Calculations with PBEsol, carried out in VASP, were used to determine the pressure at which the maximum zone-centre phonon frequency without LO shift of GeSnO4 (Cmmm) equals 780 cm⁻¹ within 3 cm⁻¹. Results exist for the settings 0, 2.5, 5 and 7.5 GPa only. Intermediate settings were not computed.

The first run, at 5 GPa, gives 803 cm⁻¹. Being too high, the result calls for a second run. With no direction known from one run, 7.5 GPa is chosen, giving 817 cm⁻¹. From the last two points, a linear estimate puts the target at roughly 0.9 GPa. The nearest setting is 0 GPa, where the result is 774 cm⁻¹. Since the target falls between the values at 0 GPa and 5 GPa, 2.5 GPa is chosen next, yielding 789 cm⁻¹. Between the adjacent settings 0 GPa and 2.5 GPa the result passes 780 cm⁻¹, but neither setting gives a value within the tolerance. The best available is 0 GPa, which gives 774 cm⁻¹. Interpolating linearly between the two suggests that the target would be reached near 1.0 GPa.